At what strain along [1-100] under uniaxial stress does the density of LuGaO3 (P6_3/mmc) come to 8.22 g/cm³, within 0.01 g/cm³? Calculations with MACE-MPA-0+D3(BJ) in MACE 0.3.16 answer this. The available settings are limited to -3.6, -2.4, -1.2 and 0 %.

We start at 0 % and get 8.15 g/cm³. Our current value is too low, and stretching a crystal usually lowers its density. The search therefore moves to −1.2 %, which gives 8.19 g/cm³. A straight line through the last two runs reaches the target at about −2.1 %. The nearest setting available is −2.4 %, which gives 8.22 g/cm³. This is close enough to the target, and no further runs are needed.